## Biaxial strain in the (100) plane required for a target in-plane stress in PdPtSiGe (P2_1/m)

The aim is to find the biaxial strain in the (100) plane at which PdPtSiGe (P2_1/m) has an in-plane stress of 2.26 GPa, to within 0.20 GPa. Calculations were performed with r2SCAN using GPAW. The search is restricted to the computed settings, namely -1, -0.5, +0.5 and +1 %.

Starting at -1 %, the value obtained is -2.33 GPa. As more stretching needs more tensile stress, and the value obtained so far was too low, the search continued with -0.5 %. The result was -1.14 GPa. On a straight line through the last two results, the target lies at approximately +0.93 %. At +1 %, the closest available setting, the value is 2.39 GPa. This is within the tolerance, and the search ends here.